One of 10 crystals that contain cadmium is to be found whose mean nearest-neighbour distance is 2.20 Å, to within 0.03 Å. CHGNet 0.3.0 calculations in the chgnet package treat one candidate at a time. Each candidate's mean atomic mass, known in advance, is given below.

```
candidate,mean atomic mass (u)
MgCdSeS (Pmm2),61.9
Cd3Pd (Cu3Au type),110.9
Cd4HgSe5 (I-4m2),104.5
ZnCdGeO4 (Pmc2_1),44.9
CdS (zinc blende),72.2
MgCd3S4 (Cmmm),61.2
Mg3CdF8 (Pm-3m),28.1
Mg5CdS6 (Cm),35.5
CdS (rock salt),72.2
MgCd2CoO4 (R3m),46.5
```

For crystals that contain cadmium, a higher mean atomic mass has mostly gone with a larger mean nearest-neighbour distance in earlier results, and the choice follows this. MgCdSeS is calculated first and gives 2.55 Å. The result is above the target. A lower mean atomic mass is needed, so Mg5CdS6 (35.5 u) comes next and gives 2.47 Å. Too high, so next a crystal with a lower mean atomic mass: Mg3CdF8, at 28.1 u. It gives 2.21 Å. With this result the target 2.20 Å is met, and this crystal is the answer.